Problem: find the biaxial strain in the (11-20) plane for which the in-plane stress of AgBiSe2 (R-3m) is -1.929 GPa, within 0.200 GPa. Method: calculations with PBE, carried out in VASP 6.6.1. Runs are possible at -2.4, -1.2, +1.2 and +2.4 % and at no other setting.

We start at -1.2 %. The result is -0.995 GPa.
It is known that more stretching needs more tensile stress. Since the value so far is too high, this points the search toward -2.4 %, and that setting gives -2.058 GPa.
Since this value lies within the tolerance, no further run is needed.